# Adjusting thickness of a film with (100) faces to reach a given mean nearest-neighbour distance in Al5AsP4 (I-4)

The thickness of a film with (100) faces that brings the mean nearest-neighbour distance of Al5AsP4 (I-4) to 2.366 Å ± 0.001 Å is sought, using PBE in GPAW. Permitted settings for the runs are 4.4, 8.8, 13.2 and 17.6 Å. Intermediate values are not available.

A first calculation at 17.6 Å yields 2.375 Å.

The first run already used a setting at the end of the range, and its value came out too high. That leaves only the settings on one side of it, so the next run uses 8.8 Å. It gives 2.367 Å.

That meets the target within the tolerance. The search stops here after two runs.